## Determination of the thickness of a film with (001) faces at which KNaTe (Pnma) attains a prescribed mean nearest-neighbour distance

It is asked at which thickness of a film with (001) faces the mean nearest-neighbour distance of KNaTe (Pnma) reaches 3.186 Å, within 0.004 Å. The question is answered by calculations with PBEsol in GPAW. The settings open to calculation are restricted to 4.6, 9.2, 13.9 and 18.5 Å.

The search is begun at 4.6 Å, where 3.100 Å is obtained. The first run was made at the outermost setting available, and the value it gave lies below the target. Only settings on one side therefore remain, and the next run is made at 9.2 Å, which gives 3.135 Å. The target has been approached but not reached, and the next run is accordingly made further on, at 13.9 Å. The result is 3.166 Å. The direction of the last step was correct, but its size was too small. At 18.5 Å, further along, 3.184 Å is obtained. The deviation from the target of 3.186 Å is within the tolerance, so the search stops here, after four runs in all.